Calculations with PBE+D3(BJ) in VASP 6.6.1 were made, one candidate at a time, to find which of 11 point defects in crystals that contain gallium had a change in volume per atom of 1.1 % within 0.1 %. Earlier calculations had already given the distance to the site's neighbours of every candidate. These values are listed below.

| candidate | crystal structure | defect | mean distance to neighbours (Å) |
|---|---|---|---|
| Ga4In2Se3S3 | Cm | 8.33% Si | 2.3414 |
| Ga3InS4 | P3m1 | As-doped, cell of 32 atoms | 2.6450 |
| GaIn3Se3S | P3m1 | Ge-doped, +3% biaxial strain in the (0001) plane, cell of 32 atoms | 2.6219 |
| GaTlSeS | P3m1 | Sb-doped, cell of 32 atoms | 2.6143 |
| Ga4TeSe2S | P3m1 | Bi-doped, cell of 32 atoms | 2.7273 |
| Ga7InSe8 | Pm | 12.5% Cl | 2.7955 |
| Ga3As2P | P3m1 | 25% Bi, +0.5% biaxial strain in the (0001) plane | 2.6564 |
| Ga3InSe3S | P3m1 | As-doped, cell of 32 atoms | 2.4208 |
| Ga6In6TeSe9S2 | P31m | Sb-doped, cell of 24 atoms | 2.7646 |
| GaInS2 | P-6m2 | 25% Br | 2.8718 |
| GaIn3TeSe3 | P3m1 | I-doped, cell of 32 atoms | 2.8715 |

For point defects in crystals that contain gallium, a larger distance to the site's neighbours had mostly gone with a larger change in volume per atom in earlier results, and this was used to decide which candidate to try. Ge-doped GaIn3Se3S came first and gave a change in volume per atom of −0.1 %. Too low, so the search moved to a larger distance to the site's neighbours, choosing Ga7InSe8 with 12.5% Cl at 2.7955 Å. It gave 0.1 %. This was too low, so a crystal with a larger distance to the site's neighbours came next: GaInS2 with 25% Br, whose distance to the site's neighbours was 2.8718 Å. It gave 1.1 %. That result was within the tolerance, and the search among the crystals ended with this one.